## CaS (rock salt): setting the Grüneisen parameter through the choice of pressure

Which pressure brings the Grüneisen parameter of CaS (rock salt) to 1.470, within 0.007? Calculations with PBE in Quantum ESPRESSO 7.5 can answer this. Please keep in mind that only 0, 1, 2, 3 and 4 GPa can be computed. Intermediate settings are not accessible.

At 0 GPa, the calculation gives 1.510. Since the starting point was an extreme setting and the result was too high, the search can only move in one direction. The next candidate is 2 GPa, and it yields 1.434.

A straight line through the last two runs reaches the target at about 1.1 GPa. The nearest available setting is 1 GPa, which gave 1.470. That is close enough to the target of 1.470, and the search concludes after three runs.